Our aim was to tune the strain along [010] under uniaxial stress until the volume per atom of Li5PS4Cl2 (Amm2) came within 0.01 Å³ of 18.62 Å³. All runs were done in CP2K with rev-vdW-DF2. Only the settings -1.5, -0.75, 0, +0.75 and +1.5 % were possible for the runs.

The run at 0 % comes out at 18.50 Å³. Since stretching a crystal usually gives it more volume and our value was too low, it made sense to try +1.5 % next. That run gave 18.62 Å³. This meets the target of 18.62 Å³ within the tolerance, which ends the search.